Setting the strain normal to the plane of Cd3Hg2Te5 (R3m) by varying the biaxial strain in the (100) plane

Calculations with MACE-MPA-0 in MACE 0.3.16 are used to find the biaxial strain in the (100) plane at which the strain normal to the plane of Cd3Hg2Te5 (R3m) equals 1.49 % within 0.20 %. The available settings are -2, -1, +1 and +2 %. No other setting can be run.

At +2 %, the first calculation gives −1.57 %.

It is known that a crystal that is stretched in a plane usually gets thinner across it. Because the current value is too low, the next run used −1 % and obtained 0.81 %.

By a straight line through the last two runs, the target lies at about −1.9 %. Taking the nearest setting, −2 %, the result is 1.62 %.

Since the result is within the tolerance, the search ends.